Strain along [010] under uniaxial stress as a means of setting the minimum direct gap of KZr2BiO6 (Pmm2)

At which strain along [010] under uniaxial stress does the minimum direct gap of KZr2BiO6 (Pmm2) reach 3.28 eV, within 0.01 eV? This was determined by PBE calculations in VASP 6.6.1. Results can be obtained at 0, +1.2, +2.4 and +3.6 %, but not at intermediate or further settings.

The value obtained at 0 %, the starting point, is 3.33 eV. The value from the first run, taken at an end of the range, was too high. Since the search cannot go further in that direction, it proceeds to +1.2 %, where the value is 3.27 eV. This meets the target: at +1.2 % the value is 3.27 eV. An interpolation between the runs places the exact target of 3.28 eV near +1.00 %.